Which of these 11 films that contain gallium has an ionisation energy of 5.72 eV, to within 0.04 eV? We find out by calculating candidates one after another with PBEsol in SIESTA 5.4.2. We did not relax the structures in this step. That had already been done with PBE.

From earlier calculations, the candidates have the following values of band gap:

| candidate | crystal structure | film | band gap (eV) |
|---|---|---|---|
| Al2GaIn2P5(010) | Cm | 6.0 Å | 0.6 |
| GaInSbAs(11-20) | R3m | 6.6 Å | 0.4 |
| Ga2PN(11-20) | P3m1 | 7.1 Å | 1.1 |
| Ga3AlN4(11-20) | P3m1 | 4.8 Å | 1.4 |
| GaAs(110) | zinc blende | 10.2 Å | 0.9 |
| AlGa4SbAs4(100) | Imm2 | 8.3 Å | 0.8 |
| AlGaWO6(100) | P-42_1m | 6.9 Å | 1.9 |
| Ga4InSb5(11-20) | R3m | 4.5 Å | 1.1 |
| GaN(110) | zinc blende | 9.7 Å | 1.5 |
| Al3Ga2As5(11-20) | R3m | 6.1 Å | 0.3 |
| Ga3AlAs4(11-20) | P3m1 | 8.1 Å | 1.5 |

Among films that contain gallium, those with a larger band gap mostly have a higher ionisation energy as well, judging by earlier results. That shapes which candidate we try. Starting with Ga4InSb5(11-20), we get an ionisation energy of 4.79 eV. That is too low, so we move to a crystal with a larger band gap: GaN(110), at 1.5 eV. It gives 5.71 eV. The search is done, since this crystal is the match. Total: two runs.